Among 10 crystals that contain gallium, which one has a band gap of 2.7 eV, within 0.1 eV? We calculate the band gap one candidate at a time with WC in FLEUR. The geometries used here come from an earlier relaxation with PBE.

Each candidate's mean atomic mass is already available, as listed here:

```
candidate    structure  mean atomic mass (u)
ScAl2GaN4         P3m1                  28.1
GaBSbAs            R3m                  69.3
Ga2Fe3Mo3C2      P-4m2                  61.9
MnGaNi2        Heusler                  60.5
ScGaN2          P4/mmm                  35.7
GaAlSb2          P-4m2                  85.1
GaTlBi2         P4/mmm                 173.0
AlGa2AsP2         P3m1                  50.5
Cs2GaAgF6        Fm-3m                  55.7
GaHg2            P-62m                 157.0
```

What guides the choice is a trend in earlier results for crystals that contain gallium: where the mean atomic mass is higher, the band gap is mostly smaller.

Our first pick is GaAlSb2. It comes out at 0.3 eV. The value is too low. The next choice is therefore ScAl2GaN4, which has a lower mean atomic mass of 28.1 u, and its result is 2.7 eV. That settles it: this crystal is the one we were looking for.